Runs with PBE in CP2K 2026.2 are used to find the share of Ta replaced by Nb at which Ta3CN2 (Amm2) reaches a formation energy of -0.860 eV/atom. A deviation of up to 0.006 eV/atom is accepted. Calculations are available only at 0, 33.3, 66.7 and 100 %.

At 66.7 %, the first run gives -0.912 eV/atom.

This value is too low. One run does not show which way to go. A second run is therefore made at 0 %. It gives -0.984 eV/atom.

The last step went the wrong way. The next run is at 100 %, on the other side. It gives -0.857 eV/atom.

This value is close enough to the target. The search is complete.